### Memo: which of the oxygen vacancies meets the wanted defect formation energy

Out of 11 oxygen vacancies, I want one whose defect formation energy comes to 6.52 eV within 0.10 eV. The calculations use PBE in GPAW 26.7.0, and I do them for one candidate at a time.

I collected the maximum shift of a host atom of the candidates from earlier calculations in the following table.

```
candidate  crystal structure                                               defect  max. shift of a host atom (Å)
SiSn3O8                 Cmmm           O vacancy (next to 3 Sn), cell of 23 atoms                           0.16
Ba2ZrHfO6             P4/mmm           O vacancy (next to 2 Zr), cell of 29 atoms                           0.05
GeO2                    Pa-3                          O vacancy, cell of 23 atoms                           0.29
GeSnO4                  Cmmm  O vacancy (next to 2 Ge and 1 Sn), cell of 23 atoms                           0.76
PdSeO3                     –     O vacancy (3-fold site), sheet, cell of 19 atoms                           0.40
ZrTiPb2O6               Amm2           O vacancy (next to 2 Ti), cell of 29 atoms                           0.25
ZrHfO4                 P-4m2           O vacancy (next to 2 Hf), cell of 23 atoms                           0.09
BaZrO3      cubic perovskite                          O vacancy, cell of 39 atoms                           0.03
SiGeO4                  Cmmm  O vacancy (next to 2 Ge and 1 Si), cell of 23 atoms                           0.16
Hf3GeO8                P-43m            O vacancy (4-fold site), cell of 23 atoms                           0.32
Ge2N2O                Cmc2_1                          O vacancy, cell of 29 atoms                           0.29
```

Earlier results for oxygen vacancies show that those with a larger maximum shift of a host atom mostly have a lower defect formation energy. This relation guides the choice among the candidates.

1. For the O vacancy in SiSn3O8, the first candidate, I get 3.90 eV.
2. That is too low, so the next candidate should have a smaller maximum shift of a host atom. I chose the O vacancy in BaZrO3, whose maximum shift of a host atom is 0.03 Å. It gives 6.49 eV.

This is the crystal I was looking for, so the search ends here.